For CaMg2Sb2 (P-3m1), the Young's modulus is to be brought to 67.44 GPa, within 0.80 GPa, by choice of share of Mg replaced by Cd. Each run is a calculation with PBEsol in VASP 6.6.1. The calculations are restricted to the settings 0, 25, 50, 75 and 100 %.

The first run, at 25 %, gives 65.96 GPa. Since the value is below the target and one run gives no direction, the next run is at 75 %. The result is 58.88 GPa. Wrong direction. The next run, at 0 % on the other side, gives 67.84 GPa. This meets the target 67.44 GPa within the tolerance. The search ends, having taken three runs. The interpolated setting for exactly 67.44 GPa is about 5.3 %.